The aim is a mean nearest-neighbour distance of 1.959 Å for TaNO (C2/m), within 0.001 Å. The biaxial strain in the (001) plane required is searched for with r2SCAN in VASP. No settings other than -1.6, -0.8, 0, +0.8 and +1.6 % were considered in the runs.

Starting at 0 %, a value of 1.947 Å is obtained.

It is known that stretching a crystal usually moves its atoms apart. As the current value is too low, +1.6 % is run next and gives 1.959 Å.

The target of 1.959 Å is met within the tolerance, and the search is stopped.